I searched for the strain along [010] under uniaxial stress that gives HfSnO4 (Cmmm) a minimum direct gap of 4.885 eV, accepting a deviation of 0.006 eV. All runs used PBE0@PBE with GPAW 26.7.0. The crystal structures had been relaxed with PBEsol before these calculations. Please keep in mind that only -2, -1, 0, +1 and +2 % can be computed. Intermediate settings are not accessible.

At 0 %, the calculation gives 4.918 eV. That is too high, and a single run does not show which way to go, so the next run was at -2 %. It gave 4.967 eV. A straight line through the last two runs reaches the target at about +1.3 %. The nearest available setting is +1 %, which gave 4.887 eV. This agrees with 4.885 eV within the tolerance, so no further runs are needed.